# MoS2 (single layer): finding the biaxial strain in its plane that gives the wanted minimum optical phonon frequency

The question here is which biaxial strain in its plane gives MoS2 (single layer) a minimum optical phonon frequency of 252.31 cm⁻¹, within 0.50 cm⁻¹. I calculated it with PET-MAD-S 1.6 in UPET 0.3.1. Runs are possible at 0, +1.5, +3 and +4.5 % and at no other settings.

I started at +1.5 %, which gives 255.51 cm⁻¹. That is too high, and one run does not show which way to go, so I tried 0 %. It gives 260.41 cm⁻¹. A straight line through the last two runs reaches the target at about +2.5 %. The nearest setting available is +3 %, which gives 252.11 cm⁻¹. That is within the tolerance, so the search ends here.